PBEsol calculations in Quantum ESPRESSO 7.5 are used to find the biaxial strain in the (0001) plane at which AlGa2N3 (P3m1) has a density of 5.06 g/cm³, to within 0.02 g/cm³. Calculations can be done at -2, -1, 0, +1 and +2 % only.

Run 1 at 0 % yields 5.20 g/cm³. The value so far is too high. Since stretching a crystal usually lowers its density, the next setting is +1 %, which gives 5.13 g/cm³. From a linear estimate, the target lies at about +2.0 %. Running the nearest setting, +2 %: 5.05 g/cm³. This is within the tolerance, so the search ends.